Calculations with vdW-DF-cx in SIESTA were used to establish the thickness of a film with (010) faces at which GaIn3Sb4 (Cm) attained an ionisation energy of 4.562 eV, with a tolerance of 0.010 eV. The geometries used here were taken from earlier relaxations with PBE. The grid of settings comprised 4.6, 6.9, 9.2 and 11.5 Å only.

The search began at 4.6 Å, where the value was 4.766 eV.

A value that was too high came from the first run, which used an extreme setting. The remaining settings all lay on one side, so 6.9 Å was taken next, with a result of 4.561 eV. This agreed with the target of 4.562 eV within the tolerance, and no more runs were needed after two runs.